At which strain along [111] under uniaxial stress does the phonon-limited resistivity at 300 K of TiN (rock salt) reach 13.6 μΩ cm, within 0.1 μΩ cm? PBEsol calculations in the unnamed plane-wave code answer this. Calculations are available only at the following settings: -2, -1, 0, +1 and +2 %.

The first run, at −1 %, gives 13.9 μΩ cm. The value is too high. With only one run the direction is unknown, so a second run follows at −2 %, giving 13.6 μΩ cm. This is within the tolerance, which ends the search after two runs.